Target density for MgTe (wurtzite): scan of share of Te replaced by S

Calculations with PBEsol in VASP determine the share of Te replaced by S that brings the density of MgTe (wurtzite) to 2.117 g/cm³ within 0.080 g/cm³. Only the settings 0, 25, 50, 75 and 100 % are available for runs.

At 25 % the value is 3.511 g/cm³. The result is too high, but a single run does not give the direction. At 0 %: 3.775 g/cm³. That step moved away from the target. At 50 %, on the other side, the result is 3.158 g/cm³. Still short of the target after a step the right way. At 75 %, further on, the result is 2.676 g/cm³. The step helped but not enough. Continuing to 100 % gives 2.078 g/cm³. The search is complete after five runs, as this result lies within tolerance. Interpolation between runs puts exactly 2.117 g/cm³ at about 98.4 %.